We want the pressure at which Mg3Sb2 (P-3m1) has a density of 4.195 g/cm³, give or take 0.020 g/cm³. The runs below use revTPSS in VASP 6.6.1. The choice is limited to 0, 1, 2, 3 and 4 GPa, so any answer has to be one of those.

A first calculation at 1 GPa comes out at 4.110 g/cm³. The value so far is too low. Since pressure raises the density, the next setting to try is 3 GPa, and that gives 4.268 g/cm³.

From the last two results, a straight line hits the target at roughly 2.1 GPa. The nearest setting, 2 GPa, gives 4.191 g/cm³. That meets the target within the tolerance, and the search ends here.

The table below lists every run from above in the order it was carried out.

| pressure (GPa) | density (g/cm³) |
|---|---|
| 1 | 4.110 |
| 3 | 4.268 |
| 2 | 4.191 |